Our target is a volume per atom of 10.45 Å³ for TaNb4N5 (R-3m), within 0.01 Å³. We vary the pressure and calculate each setting with PBEsol in VASP. We restrict the search to 0, 1.5, 3, 4.5 and 6 GPa, since the setup allows runs at these settings only.

Our first run uses 0 GPa and returns 10.50 Å³. The last run leaves the value too high. It is known that pressure lowers the volume per atom. Accordingly, the next run takes 1.5 GPa, giving 10.45 Å³. The result matches 10.45 Å³ within the tolerance, and the search stops after two runs.